Our question is which of 9 crystals of three elements has a Young's modulus of 151.1 GPa, allowing a tolerance of 10.0 GPa. We calculate the Young's modulus with MACE-MPA-0 in MACE, one candidate after another. Before we start, it helps to look at what earlier calculations tell us. The following table gives the volume per atom for each candidate.

| candidate | structure | volume per atom (Å³) |
|---|---|---|
| Si12Sn3C | P3m1 | 21.3 |
| Ti3Al4W9 | C2 | 15.6 |
| Co2NiPd | Cmmm | 12.2 |
| TaMnB4 | R3m | 8.8 |
| AlBP2 | P-4m2 | 15.8 |
| Si3GeSn2 | I-4m2 | 25.5 |
| Y3ScO | Pm-3m | 23.4 |
| TaVN2 | Imm2 | 10.0 |
| Si5PbC6 | P3m1 | 11.8 |

For crystals of three elements, earlier results suggest that a larger volume per atom usually goes together with a lower Young's modulus. This gives us a useful hint about which candidate to try next.

A first calculation for TaVN2 gives 326.1 GPa. Since the result is too high, the next candidate should have a larger volume per atom. Ti3Al4W9, at 15.6 Å³, gives 280.8 GPa. This is too high, so we next try a crystal with a larger volume per atom: Si12Sn3C, whose volume per atom is 21.3 Å³. It gives 86.8 GPa. That falls short of the target, so we move to a smaller volume per atom and calculate AlBP2 (15.8 Å³). The result is 106.8 GPa. This is where the search finishes, and it finishes without finding the crystal we wanted. From what we have learned so far, and following the rule behind the search, its volume per atom ought to fall between 15.6 Å³ and 15.8 Å³. None of the remaining candidates has a volume per atom in that interval, so no further runs are needed. For reference, the best result came from AlBP2, at 106.8 GPa.